# Finding the biaxial strain in the (010) plane that brings WMoO6 (Pmn2_1) to a chosen minimum direct gap

To find where the minimum direct gap of WMoO6 (Pmn2_1) comes to 3.642 eV, within 0.030 eV, we vary the biaxial strain in the (010) plane and calculate each setting with HSE06@PBE in GPAW 26.7.0. All calculations start from crystal structures that r2SCAN+rVV10 has already relaxed. We can compute the crystal only at -1, 0, +1 and +2 %.

At 0 %, the calculation returns 3.899 eV.

This exceeds the target. A second setting, -1 %, tells us more: it gives 3.626 eV. This result lies close enough to the target of 3.642 eV, and the search ends after two runs.